## Reaching a wanted volume per atom in Co3SiSn3 (Cm): a scan of the biaxial strain in the (001) plane

The question here is which biaxial strain in the (001) plane brings the volume per atom of Co3SiSn3 (Cm) to 16.079 Å³ within 0.010 Å³. It is answered with LDA calculations in CP2K 2026.2. The choice is limited to -1, 0, +1 and +2 %, because runs were possible only at these settings.

Starting at 0 % gives a value of 15.986 Å³. Up to this point the value was too low. It is known that stretching a crystal usually gives it more volume, so the search moved to +1 % and obtained 16.079 Å³. This meets the target within the tolerance, which ended the search.